## How biaxial strain in the (001) plane controls the strain normal to the plane of C (diamond)

We look for the biaxial strain in the (001) plane that gives C (diamond) a strain normal to the plane of 0.31 %, to within 0.07 %. Each run is an LDA calculation in GPAW 26.7.0. We may pick from -2.4, -1.2, +1.2 and +2.4 %. No other setting can be run.

At −2.4 %, the first run gives 0.67 %. We know that a crystal that is stretched in a plane usually gets thinner across it. The current value is too high. This points to −1.2 % as the next setting. The result is 0.33 %. This is within the tolerance. The search ends.